The question here is which biaxial strain in the (001) plane brings the band gap of Al3In2As5 (C2) to 0.90 eV, within 0.01 eV. We answer it with PBE+D3(BJ) calculations in CP2K 2026.2. The structures themselves were not relaxed in these calculations. That step had been done earlier with PBE. The choice is limited to the settings that can actually be calculated, namely -2, -1, 0, +1 and +2 %.

To begin with, a run at +1 % gives 0.70 eV. That lies below the target. To see which way to go, a second run is made at +2 %, and it gives 0.56 eV. The last two runs, joined by a straight line, reach the target at roughly -0.4 %. So the next run is at 0 %, the nearest setting available, giving 0.83 eV. That step went the right way but not far enough, so the next run is at -1 %, further on. It gives 0.87 eV. A straight line through the last two runs reaches the target at about -1.8 %. The nearest available setting is -2 %, which gives 0.90 eV. This meets the target of 0.90 eV within the tolerance, so no further runs are needed. In all, the search took five runs.

For reference, here are all the runs, in the order they were carried out.

```
strain (%)  band gap (eV)
1                    0.70
2                    0.56
0                    0.83
-1                   0.87
-2                   0.90
```